At what biaxial strain in the (0001) plane does the band gap of AlGaO3 (R3c) reach 3.608 eV, to within 0.050 eV? This is answered with a series of PBEsol calculations in Quantum ESPRESSO. The permitted settings are fixed at -1.2, 0, +1.2 and +2.4 %, and no other values can be requested.

Starting at +1.2 % gives a value of 3.693 eV. Too high. A single run cannot indicate the direction of change, so we try +2.4 % next, which gives 3.461 eV. The workflow reports no suitable setting. The target, 3.608 eV, falls between the results of the adjacent settings +1.2 % and +2.4 %, and neither is within the tolerance. +1.2 % is the closer, giving 3.693 eV. A linear estimate puts the crossing at about +1.6 %.